The task is to find the biaxial strain in the (100) plane at which the maximum atomic spin moment of CoNiCuPt (Pmmm) reaches 1.61 μB, within 0.01 μB. We answer this with LDA calculations in the unnamed plane-wave code. The workflow can run calculations only at -1.5, -0.75, 0, +0.75 and +1.5 %.

Our first setting is 0 %. The result is 1.63 μB. The value is too high. With only one run we cannot tell the direction, so we try −1.5 % next and get 1.57 μB. Drawing a straight line through the last two results, we expect the target near −0.50 %. We run the closest available setting, −0.75 %, and get 1.60 μB. The result is within the tolerance, which ends the search.